For MgTe (rock salt) I look for the thickness of a film with (001) faces at which the minimum direct gap comes to 1.01 eV, within 0.03 eV, using TPSS calculations in VASP. These values rest on structures that had already been relaxed, using r2SCAN rather than the present method. Keep in mind that the only settings I am able to compute are 9, 11.9, 14.9 and 17.9 Å.

To start, I take 9 Å and get 1.51 eV.

My first run used a setting at one end of the range, and the value came out too high. That leaves settings on one side only, so I try 11.9 Å next, which gives 1.31 eV.

The value moved towards the target without reaching it, so I go further, to 14.9 Å. It gives 1.13 eV.

I have not gone far enough yet, although the direction is right. At 17.9 Å I get 1.01 eV.

The result lies within the tolerance of the target, so I am done after four runs.